The band gap of crystals of three elements compared with a target value

A crystal with a band gap of 3.67 eV, to within 0.10 eV, is to be found among 14 crystals of three elements. Each candidate is calculated in turn with PBEsol+D3 in SIESTA 5.4.2. The structures used here were obtained beforehand by relaxation with r2SCAN. Known values of the mean atomic mass for the candidates are given in the following table.

```
candidate          mean atomic mass (u)
SrSnO3 (P6_3mc)                      51
Si3GeO8 (C2)                         24
Zn2SeS (R3m)                         60
Sr3Si2P4 (C2/c)                      49
ZnCdO2 (P3m1)                        52
Al2In3Sb5 (I-4m2)                   101
In8As5P3 (Pm)                        87
CsTlCl3 (Fm-3m)                      89
GaCuS2 (I-42d)                       49
Al3InO6 (R3)                         29
SrPbO3 (P6_3mc)                      69
Al2PN (Cm)                           25
GaAlN2 (P3m1)                        31
AlAgTe2 (I-42d)                      98
```

In the earlier results for crystals of three elements, the band gap was mostly smaller for crystals whose mean atomic mass is higher. This trend guided the order in which candidates were examined. The calculation for the first candidate, GaCuS2, yields 1.07 eV. The last value lies below the target. Moving to a lower mean atomic mass, Si3GeO8 (24 u) is calculated, and 4.86 eV is obtained. A straight line through the last two results puts the target at a mean atomic mass of about 32 u. Of the remaining candidates, GaAlN2 comes closest with 31 u, and it gives 2.52 eV. A straight line through the last two results puts the target at a mean atomic mass of about 28 u. Of the remaining candidates, Al3InO6 comes closest (29 u), and it gives 3.67 eV. The target 3.67 eV is thereby met, so this crystal was taken as the one looked for.